To find a maximum atomic spin moment of 2.82 μB within 0.08 μB among 12 films that contain nickel, candidates are calculated one at a time with PBEsol in Quantum ESPRESSO 7.5.

From earlier calculations, the candidates have the following densities of states near the Fermi level.

```
candidate       crystal structure                     film  DOS within 0.2 eV of the Fermi level (states/eV per atom)
CoNi2CuPt(001)                  –  12 Å, Pt at the surface                                                        1.3
Ni3Pd2(100)                     –   7 Å, Pd at the surface                                                        1.7
Co2NiCu(100)               I4/mmm                    6.9 Å                                                        1.3
Co2Ni(0001)             CdI2 type                    6.0 Å                                                        1.4
Mn2CoNi(110)               P4/mmm                    4.0 Å                                                        1.2
Fe2Ni(110)                 I4/mmm                    5.2 Å                                                        1.1
Ni2Pd(11-20)                P-3m1                    6.5 Å                                                        1.8
CoNi2Pt3(110)              P4/mmm                    7.5 Å                                                        1.4
FeCoNi(010)                  Imm2                    5.3 Å                                                        1.2
TlFeNiS2(100)               I-4m2                    3.7 Å                                                        0.9
CoNiCu(010)                  Imm2                    8.8 Å                                                        1.2
AlCoNiRu(110)               F-43m                    6.1 Å                                                        1.5
```

The choice uses the trend found earlier for films that contain nickel: a higher density of states near the Fermi level mostly comes with a smaller maximum atomic spin moment.

The search begins with Ni2Pd(11-20), with a maximum atomic spin moment of 0.86 μB. Since the result is too low, we turn to a lower density of states near the Fermi level and take Fe2Ni(110) (1.1 states/eV per atom). It gives 2.85 μB. It is thus the crystal sought, identified after two runs.